The question is which of 15 crystals that contain magnesium reaches a formation energy of −2.39 eV/atom, to within 0.07 eV/atom. Each candidate is calculated in turn using AM05 in SIESTA 5.4.2.

Values of volume per atom from earlier calculations are collected for all candidates in the following table.

| candidate | structure | volume per atom (Å³) |
|---|---|---|
| MgPbSeS | R3m | 23.50 |
| Mg2GaAgTe4 | I-42m | 32.19 |
| MgCd2S3 | Immm | 19.25 |
| MgCd4HgS6 | Cm | 24.96 |
| Mg4Te2SeS | C2/m | 22.70 |
| Mg2SiSnO6 | Cm | 11.92 |
| MgIn2Te4 | I-4 | 35.20 |
| MgZnO2 | Cm | 12.04 |
| Mg6Se5S | P3m1 | 26.30 |
| Mg3ZnO4 | P4/mmm | 9.60 |
| MgCd4HgSe6 | Cm | 28.58 |
| Mg3Zn3Te5Se | P31m | 29.75 |
| MgZn2O3 | C222 | 11.97 |
| MgZn2O3 | Cm | 12.02 |
| MgHg2Te3 | P3m1 | 35.48 |

The next candidate was chosen using a trend from earlier results for crystals that contain magnesium: a larger volume per atom mostly goes with a higher formation energy.

MgCd4HgSe6 is calculated first, with a result of −0.63 eV/atom.

Since the value is too high, the next candidate is Mg3ZnO4, with a smaller volume per atom of 9.60 Å³. Its result is −2.41 eV/atom.

This is within the tolerance, and the search ended after two runs with this crystal.